In this exercise, we look for the pressure at which TiPdGe (half-Heusler) has a band gap of 0.86 eV, to within 0.01 eV. The calculations use G0W0@PBE in VASP. Before these calculations, all structures were relaxed with PBEsol. Keep in mind that runs exist for 0, 5, 10 and 20 GPa only.

We start at 0 GPa and get 0.82 eV. Our first run sat at the end of the range of settings, and its value came out too low. Only settings on one side remain, so we try 5 GPa next, which gives 0.86 eV. This lies within the tolerance of the target, so no further runs are needed.